Which of 15 crystals of space group Fm-3m reaches a minimum direct gap of 6.6 eV? A deviation of up to 0.3 eV is accepted. The candidates are calculated one after the other, using PBE0@PBE in GPAW. Each crystal structure was first relaxed with r2SCAN. The present values were calculated afterwards.

For each candidate, the mean atomic mass is already known. It is given below.

```
candidate   mean atomic mass (u)
K2SiF6                     24.47
Rb2NaAlF6                  33.49
Cs2RbBiCl6                 77.30
Li3Sb                      35.65
Cs2LiLaF6                  52.57
Ba2YTaO6                   64.05
KLaHf2O6                   63.10
Cs2AgBiCl6                 79.54
Rb2HfI6                   123.43
NaSbF6                     32.34
Cs2InAgCl6                 70.12
Rb2PtI6                   125.27
Sr2HfSnO6                  56.84
ZrHfPb2O6                  78.01
Sr2ZrSnO6                  48.12
```

Guide for the search: earlier results for crystals of space group Fm-3m. In these, the minimum direct gap is mostly smaller where the mean atomic mass is higher.

1. The first candidate is Rb2HfI6. Its minimum direct gap comes out as 4.0 eV.
2. The value lies below the target. So the next candidate should have a lower mean atomic mass. Cs2AgBiCl6 is chosen, at 79.54 u. Its result is 4.6 eV.
3. Too low. The next pick is Sr2HfSnO6, whose mean atomic mass is lower, at 56.84 u. It gives 6.5 eV.

The condition is fulfilled by this crystal. No further candidates are examined.